At which strain along [0001] under uniaxial stress does the band gap of ScInN2 (P-3m1) reach 0.64 eV, within 0.01 eV? Calculations with PBEsol in FLEUR MaX-R8.1 answer this. The structures used here had first been relaxed with PBE. Calculations are available only at the following settings: -2.4, -1.2, 0, +1.2 and +2.4 %.

At +2.4 %, the result is 0.53 eV. The opening run took the outermost setting and fell short of the target. This leaves a single direction open. Moving to +1.2 % gives 0.59 eV. The last two runs, joined by a straight line, point to about +0.2 %. The run at 0 %, the nearest setting, gives 0.65 eV. This lies within the tolerance of the target, so the search ends after three runs.